Which of 12 crystals that contain thallium has a density of 14.74 g/cm³ (tolerance 0.40 g/cm³)? Candidates are evaluated sequentially with PBE in VASP. The mean atomic mass of each candidate is known beforehand and listed below.

| candidate | mean atomic mass (u) |
|---|---|
| TlHg3S2 (P6/mmm) | 145.0 |
| TlPdN (Cmmm) | 108.3 |
| TlRe3 (I4/mmm) | 190.8 |
| GaTlSe3 (cubic perovskite) | 102.2 |
| TlPdIr (P-62m) | 167.7 |
| AlTl2O4 (Pm) | 71.4 |
| Al3TlP4 (Pm) | 51.2 |
| GaTl2 (I4/mmm) | 159.5 |
| ZrTl2F (I4/mmm) | 129.7 |
| Ca3TlRh (P6_3/m) | 85.5 |
| ScTl2PtN3 (P3m1) | 98.7 |
| TlPb2 (cubic Laves) | 206.3 |

Earlier results for crystals that contain thallium show that a higher mean atomic mass mostly accompanies a higher density. This trend guides the choice of candidates.

The first candidate, ScTl2PtN3, gives a density of 10.40 g/cm³. The result is too low. Next is a crystal with a higher mean atomic mass: TlHg3S2, with 145.0 u. It gives 8.96 g/cm³. The rule of thumb fails for TlHg3S2, showing that mean atomic mass is an incomplete guide. Further candidates are evaluated. To bring the value up, the next crystal needed a higher mean atomic mass. I took TlRe3, with 190.8 u, and the result was 19.33 g/cm³. Linear estimate: mean atomic mass of about 170.5 u. Among the remaining candidates, TlPdIr (167.7 u) is nearest and yields 14.97 g/cm³. With this result, the crystal matching the target of 14.74 g/cm³ is found.